At which pressure does the density of AlB3As4 (Imm2) reach 4.82 g/cm³ within 0.01 g/cm³? Determined by calculations with rev-vdW-DF2 in VASP. The available settings are limited to 0, 1.5, 3 and 4.5 GPa.

At 0 GPa the value is 4.63 g/cm³. As pressure raises the density, a value that is too low points to 3 GPa. That run gives 4.78 g/cm³. A straight line through the last two results points to about 3.8 GPa. The nearest setting, 4.5 GPa, gives 4.85 g/cm³. The available settings cannot reach 4.82 g/cm³ within tolerance. It falls between the results for the neighbours 3 GPa and 4.5 GPa, of which 4.5 GPa is nearer at 4.85 g/cm³. Linear interpolation suggests a setting of about 3.9 GPa.